The task is to find, among 10 films that contain silicon, one with a density of states near the Fermi level of 0.52 states/eV per atom, give or take 0.02 states/eV per atom. Each candidate is calculated in turn with PBEsol in the unnamed code.

Previous work has computed the mean nearest-neighbour distance for each candidate. The table collects these values.

| candidate | crystal structure | film | mean nearest-neighbour distance (Å) |
|---|---|---|---|
| Co2CuAuSi4(010) | – | 11 Å, Au at the surface | 2.2973 |
| Zr3Ti3SiGe2(10-10) | P-62m | 6.1 Å | 2.6186 |
| NiSi(110) | Pnma | 7.0 Å | 2.2052 |
| La3Lu2Pt10Si5Ge5(010) | – | 11 Å, Lu at the surface | 2.5585 |
| Hf2SiC(100) | Pmn2_1 | 9.6 Å | 2.2666 |
| CoNi2RuSi2Ge2(001) | – | 9 Å, Ru at the surface | 2.3506 |
| Sc2Pt3Si2(010) | Pbam | 13.0 Å | 2.5228 |
| Si3C(11-20) | R3m | 5.1 Å | 1.9771 |
| Co2PdPtSi4(010) | – | 12 Å, Pd at the surface | 2.2858 |
| TiSiGe(010) | Fdd2 | 6.5 Å | 2.5839 |

The choice of candidates draws on a trend seen in films that contain silicon. There, a larger mean nearest-neighbour distance mostly goes with a higher density of states near the Fermi level.

We start with Hf2SiC(100). The calculation gives 0.39 states/eV per atom. This is below the target. A candidate with a larger mean nearest-neighbour distance should help, and CoNi2RuSi2Ge2(001) has one, at 2.3506 Å. Its result is 0.41 states/eV per atom. That is too low, so the next candidate should have a larger mean nearest-neighbour distance. The choice is Sc2Pt3Si2(010), whose mean nearest-neighbour distance is 2.5228 Å. It gives 0.41 states/eV per atom. The result is too low. The next pick is TiSiGe(010), with a larger mean nearest-neighbour distance of 2.5839 Å. It returns 0.97 states/eV per atom. Drawing a straight line through the last two results suggests a mean nearest-neighbour distance of about 2.5348 Å. Next is La3Lu2Pt10Si5Ge5(010), which comes nearest with 2.5585 Å. It returns 0.50 states/eV per atom. This crystal matches 0.52 states/eV per atom closely enough. The search is over.